## Finding the pressure at which Sr2ZrSnO6 (P4/mmm) reaches a wanted lattice parameter a

This search targets a lattice parameter a of 5.8100 Å (within 0.0060 Å) for Sr2ZrSnO6 (P4/mmm), varying the pressure. All runs use rigid-ion Morse in LAMMPS. Runs can be performed at 0, 3, 6, 9 and 12 GPa, but not at any intermediate setting.

At 9 GPa, the first result is 5.7180 Å.

Because pressure usually shortens the lattice parameters, a value that is too low points toward 6 GPa. That run gives 5.7464 Å.

By a linear estimate the target lies near -0.7 GPa. The nearest setting we can use is 0 GPa, which gives 5.8107 Å.

That result meets the target of 5.8100 Å within the tolerance, and we stop after three runs.